At which biaxial strain in the (110) plane does the strain normal to the plane of CsCaCl3 (cubic perovskite) reach -2.1 %, within 0.2 %? This is answered by calculations with PBE in the unnamed plane-wave code. The possible settings for a run are limited to -3, -1.5, +1.5 and +3 %, so the answer has to be found among these values.

The first run, at +1.5 %, gives -1.1 %. So far the result is too high. It is known that a crystal that is stretched in a plane usually gets thinner across it. The search therefore continues with +3 %, and the calculation returns -2.2 %. The deviation from the target is now within the tolerance. The search therefore ends after two runs. An exact value of -2.1 % would, by interpolation, lie at about +2.86 %.